Using PET-OMat-S in UPET, we looked for the biaxial strain in the (10-10) plane at which the volume per atom of Y6ScInN8 (R-3m) comes to 13.486 Å³, allowing a deviation of 0.030 Å³. Calculations are available only at -3, -2, -1 and 0 %, so the answer is limited to these settings.

The first run, at 0 %, gives 14.102 Å³. Given that stretching a crystal usually gives it more volume, a value that is too high points toward -1 %, and the run there gave 13.898 Å³.

From a straight line through the two latest points, the target should lie at about -3.0 %. The closest setting, -3 %, gives 13.498 Å³. This is within the tolerance, which ends the search after three runs.